## Finding the biaxial strain in the (001) plane that gives Si3Ge4Sn3 (Cm) a chosen volume per atom

This section looks for the biaxial strain in the (001) plane that gives Si3Ge4Sn3 (Cm) a volume per atom of 23.593 Å³, allowing a tolerance of 0.040 Å³. The calculations were carried out with LDA in CP2K 2026.2. Only a fixed set of settings was available for the calculations, namely -3, -2, -1 and 0 %, so the answer has to be one of these.

A first run was made at 0 %, and the result is 23.939 Å³. It is known that stretching a crystal usually gives it more volume. As the result up to this point was too high, this pointed towards −2 %, which gave 23.317 Å³. A linear estimate based on the last two runs gives about −1.1 %. The nearest available setting is −1 %, and there the result is 23.619 Å³. The result is within the tolerance of the target, so the search finished after three runs.